## Finding a target band gap among crystals that contain tin

Calculations with WC in PySCF 2.15.1, done one candidate at a time, were used to find which of 10 crystals that contain tin has a band gap of 2.95 eV, within 0.06 eV. Structures were not relaxed at this level but taken from a PBEsol relaxation.

The table lists the candidates and their mean atomic mass, which is known in advance.

| candidate | mean atomic mass (u) |
|---|---|
| TiSnO3 (cubic perovskite) | 43 |
| TiSnO3 (P4mm) | 43 |
| ZrSnSe2S2 (C2) | 72 |
| SnC (P6_3mc) | 65 |
| SnSiO4 (F-43m) | 35 |
| NdAgSn (P6_3mc) | 124 |
| TiCuSn (P6_3mc) | 77 |
| Ba2Sn (Pnma) | 131 |
| KLaSn2O6 (P4/mmm) | 51 |
| GeSn3Te2Se2 (Cm) | 105 |

For crystals that contain tin, previous results show a trend: higher mean atomic mass, mostly smaller band gap. The choice of candidates follows it.

First candidate: ZrSnSe2S2, with a band gap of 0.94 eV.

The result is too low. SnSiO4, whose mean atomic mass is 35 u and so lower, gives 2.92 eV.

This crystal meets the target within the tolerance. Total: two runs.